## Control of the lattice parameter c of CoNiB (Fmmm) by the share of Ni replaced by Pt

For CoNiB (Fmmm), the share of Ni replaced by Pt is sought at which the lattice parameter c comes to 7.2251 Å within 0.0100 Å. The runs use PBEsol in VASP. Calculations are available only at the following settings: 0, 25, 50, 75 and 100 %.

At 75 %, the first run yields 7.2035 Å.

A second run is needed to find the direction, since the value is too low. At 100 % it gives 7.2298 Å.

The value falls inside the tolerance around the target, 7.2251 Å, and the search ends.